This search looks for the pressure that gives Ta2W2MoN5 (C2) a lattice parameter a of 6.366 Å, to within 0.002 Å. Each run is a PBEsol calculation in VASP 6.6.1. The possible settings are 0, 2, 4, 6 and 8 GPa. Values between them were not calculated.

The first run, at 0 GPa, gives 6.402 Å. So far the value was too high. The search moved to 2 GPa because pressure usually shortens the lattice parameters. This run gave 6.393 Å. The last two runs define a straight line. It meets the target at about 8.0 GPa. The next run is at 8 GPa, the nearest setting. The result is 6.366 Å. The search ends at 8 GPa. The value there is 6.366 Å, which meets the target.